This part of the report searches 8 crystals with the wurtzite structure for one with a band gap of 2.68 eV, within 0.08 eV, and the band gap of each candidate is calculated in turn with rSCAN in GPAW 26.7.0. The crystal structures used here had already been relaxed with r2SCAN before these calculations were carried out.

The mean atomic mass of every candidate is already known and is listed in the table below.

<table>
<tr><th>candidate</th><th>mean atomic mass (u)</th></tr>
<tr><td>InS</td><td>73.4</td></tr>
<tr><td>SiGe</td><td>50.4</td></tr>
<tr><td>SiC</td><td>20.0</td></tr>
<tr><td>SnC</td><td>65.4</td></tr>
<tr><td>RuAs</td><td>88.0</td></tr>
<tr><td>GaAs</td><td>72.3</td></tr>
<tr><td>CdSe</td><td>95.7</td></tr>
<tr><td>AlAs</td><td>51.0</td></tr>
</table>

Since earlier results for crystals with the wurtzite structure show that a higher mean atomic mass generally comes with a smaller band gap, this was used as a guide in the search.

The first candidate is CdSe, whose band gap comes out as 1.04 eV.

The result is too low, which points to a lower mean atomic mass. The next candidate is therefore AlAs, with a mean atomic mass of 51.0 u, and it gives 2.10 eV.

From a linear estimate based on the last two results, the target lies at a mean atomic mass of about 26.5 u. I therefore chose SiC, the nearest remaining candidate with 20.0 u, which gives 2.67 eV.

This is close enough to the target of 2.68 eV, so this crystal is the one that was sought, found after three runs.